### Finding the strain along [11-20] under uniaxial stress that gives SiSn (P-3m1) a desired transverse strain

To find out which strain along [11-20] under uniaxial stress gives SiSn (P-3m1) a transverse strain of 0.187 %, within 0.040 %, we carry out a series of r2SCAN calculations in VASP 6.6.1. Calculations are available only at the following settings: -2, -1, +1 and +2 %.

The search opens with a run at +1 %, which gives -0.206 %. The value so far is too low. Since a crystal that is stretched in one direction usually shrinks across it, the next setting to try is -2 %, which gives 0.411 %. Drawing a straight line through the two most recent results, the target lies at roughly -0.9 %. At the nearest setting, -1 %, the result is 0.205 %. Since this agrees with 0.187 % within the tolerance, the search is complete after three runs.